The question for this entry: which of 11 point defects in crystals that contain nitrogen has a defect formation energy of 5.91 eV, within 0.30 eV? We calculate the defect formation energy with r2SCAN+D4 in the unnamed plane-wave code, one candidate at a time. Earlier calculations give the outward shift of the neighbours for each candidate, as listed below.

```
candidate   crystal structure                                                                                         defect  mean outward shift of neighbours (Å)
AlGa6P4N3                 R3m                                                N-on-P antisite (site 2 of 4), cell of 56 atoms                                −0.268
Ga5InN6                  P3m1                                                      N vacancy (site 2 of 6), cell of 47 atoms                                −0.063
GaInN2                    R3m                                                                   In vacancy, cell of 27 atoms                                 0.044
AlGa3P2N2                P3m1  P vacancy (next to 3 Al and 1 Ga), +2.4% biaxial strain in the (0001) plane, cell of 31 atoms                                −0.075
Al4PN3                  P-43m                                                              N-on-P antisite, cell of 64 atoms                                −0.271
NaLiAsPN4                 I-4                                                             P-on-Li antisite, cell of 32 atoms                                 0.109
AlGa3In2N6               P3m1                                                     Ga vacancy (site 1 of 3), cell of 35 atoms                                 0.243
Ga4P3N                  P-4m2                                                              P-on-N antisite, cell of 32 atoms                                 0.261
Ba6NO3F2                 C2/m                                                      O vacancy (site 1 of 2), cell of 35 atoms                                 0.099
In4PN3                  P-43m                                                                    P vacancy, cell of 31 atoms                                −0.231
InN                 rock salt                                                                    N vacancy, cell of 31 atoms                                 0.015
```

For point defects in crystals that contain nitrogen, earlier results show a defect formation energy that is mostly higher where the outward shift of the neighbours is larger. We let this guide which candidate to try.

1. We start with the O vacancy in Ba6NO3F2, which gives 6.49 eV.
2. To bring the value down we choose a smaller outward shift of the neighbours: the In vacancy in GaInN2 has 0.044 Å and gives 6.20 eV.

This is close enough to the target of 5.91 eV, and the search ends with this crystal after two runs.